The target was a band gap of 1.600 eV, within 0.100 eV. The candidates were 10 crystals of space group I4_1md. I calculated one at a time, with PBE in ABINIT. Below is what earlier calculations give for the volume per atom of each candidate.

```
candidate  volume per atom (Å³)
NbN                       10.95
HfGeO4                    11.27
NbP                       16.01
B2TeS2                    17.14
NbAs                      17.72
SiGeO4                     8.88
MgZnF4                    11.80
HfTiO4                    11.68
ZrTiO4                    11.83
CaMgHN                    13.59
```

Earlier results for crystals of space group I4_1md show that those with a larger volume per atom mostly have a smaller band gap. I used that to pick the next candidate.

First up was MgZnF4. The result was 4.610 eV.

That is too high, so I picked a crystal with a larger volume per atom: NbAs, at 17.72 Å³. It gave 0.000 eV.

A linear estimate from the last two results points to a volume per atom near 15.67 Å³. The closest remaining candidate is NbP (16.01 Å³). The result was 0.000 eV.

That falls short. A crystal with a smaller volume per atom should help, so I ran ZrTiO4, whose volume per atom is 11.83 Å³. It gave 2.366 eV.

A straight line through the last two results puts the target at a volume per atom of about 13.18 Å³. Of those left, CaMgHN comes nearest, at 13.59 Å³. It gave 1.620 eV.

That matches 1.600 eV within the tolerance. This is the one. It took five runs.